### Identification of a crystal with a specified formation energy among crystals of space group Fm-3m

From a set of 13 crystals of space group Fm-3m, a crystal with a formation energy of −1.787 eV/atom, within 0.100 eV/atom, is to be found by successive PBEsol calculations with GPAW.

The candidates are listed below together with their known mean atomic masses.

```
candidate,mean atomic mass (u)
CaMoPb2O6,64.6
CsRb3,97.3
Cs2InAgBr6,96.8
CoW3,152.6
Cu3Bi,99.9
Mg2ScTaS6,46.7
RbKMn2F6,34.8
Sr2ScTaO6,49.7
Cs2NaYCl6,59.0
FeCu7,62.6
Na6Te2ClO8F,32.0
Ba2HgTeO6,69.9
LaLuAl2O6,46.4
```

The choice of candidates is guided by earlier results for crystals of space group Fm-3m, in which those with a higher mean atomic mass mostly show a higher formation energy.

A value of −2.462 eV/atom is obtained for RbKMn2F6, the first candidate.

The result lies below the target, and the next candidate is therefore Sr2ScTaO6, whose mean atomic mass is higher at 49.7 u. A value of −3.256 eV/atom is obtained.

The result for Sr2ScTaO6 moves away from the target, contrary to the rule of thumb, indicating that mean atomic mass alone does not determine the outcome. The search is continued. As the result is too low, Cs2InAgBr6 is calculated next, its mean atomic mass of 96.8 u being higher. It yields −1.301 eV/atom.

As the result is too high, Ba2HgTeO6 is calculated next, its mean atomic mass of 69.9 u being lower. It yields −1.823 eV/atom.

This crystal is therefore the one sought, and the search was ended after four runs.